At which biaxial strain in the (010) plane does the density of NbAlO4 (Cmmm) reach 4.622 g/cm³, within 0.007 g/cm³? I ran MACE-MPA-0 calculations in MACE 0.3.16 to find out. For this check, the available settings are 0, +0.8, +1.6 and +2.4 %, so the answer has to come from one of those.

The first calculation, at 0 %, gives 4.758 g/cm³. Stretching a crystal usually lowers its density. Given that the value is too high, +0.8 % is the sensible next setting, and it gives 4.711 g/cm³.

The last two runs, joined by a straight line, hit the target at roughly +2.31 %. +2.4 % is the nearest setting I can use, and it gives 4.618 g/cm³. Good enough. The search ends here, after three runs in total.

Below is the full list of runs, in the order I made them.

| strain (%) | density (g/cm³) |
|---|---|
| 0 | 4.758 |
| 0.8 | 4.711 |
| 2.4 | 4.618 |